We next determine the pressure that gives Ta3Nb2Ru3 (R-3m) a density of 13.40 g/cm³, within 0.03 g/cm³, through a series of PBE calculations in GPAW. Runs are available at 0, 3, 6 and 12 GPa and at no other settings.

Our first calculation was done at 0 GPa. It yields 12.73 g/cm³. The value so far is too low. Since pressure raises the density, the next run moved to 3 GPa, which gave 12.91 g/cm³. The linear estimate based on the last two runs is about 11.2 GPa. Running at 12 GPa, the nearest setting on offer, gives 13.41 g/cm³. The result falls within the tolerance, so this setting is the one we keep.